The mean nearest-neighbour distance of SiC (zinc blende) is to be brought to 1.889 Å (tolerance 0.001 Å) by varying the biaxial strain in the (110) plane. Each run uses PBEsol in the unnamed code. The calculations can be done at 0, +0.5, +1 and +1.5 % and at no other settings.

First run at 0 %: 1.887 Å. The value is too low. Stretching a crystal usually moves its atoms apart, so the search moves to +1 %, which gives 1.892 Å. A linear estimate gives about +0.40 %. Run at +0.5 %, nearest possible: 1.889 Å. The target was 1.889 Å, and this result is within tolerance. Done.

Below is a list of each run from first to last.

```
strain (%)  mean nearest-neighbour distance (Å)
0                                         1.887
1                                         1.892
0.5                                       1.889
```